The question here is at which share of La replaced by Y the transverse speed of sound of KLaTe2 (R-3m) reaches 1.968 km/s, within 0.020 km/s. We answer it with PET-OMAD-S calculations in UPET. The available settings are limited to 0, 33.3, 66.7 and 100 %.

At 66.7 %, the first calculation yields 1.790 km/s.

Since the value is too low and one run shows no direction, we add a run at 0 %. It comes out at 1.493 km/s.

Since the value moved away from the target, we go the other way to 100 %, which gives 1.959 km/s.

This is close enough to the target, and no further runs are needed.